This search concerns MgZn5O6 (Cm). We want its volume per atom to come to 12.447 Å³, within 0.006 Å³, by choosing the strain along [001] under uniaxial stress. Each setting is calculated with MACE-MPA-0 in MACE. Only a fixed set of settings is available. These are 0, +1.2, +2.4 and +3.6 %.

We begin with 0 %. This gives 12.368 Å³. The last result was too low. The next step follows from the fact that stretching a crystal usually gives it more volume. We therefore try +1.2 %. The run gives 12.408 Å³. By a straight line through the last two points, the target lies at about +2.4 %. We run at +2.4 %, the nearest setting. This gives 12.448 Å³. The result agrees with 12.447 Å³ within the tolerance. The search ends after three runs.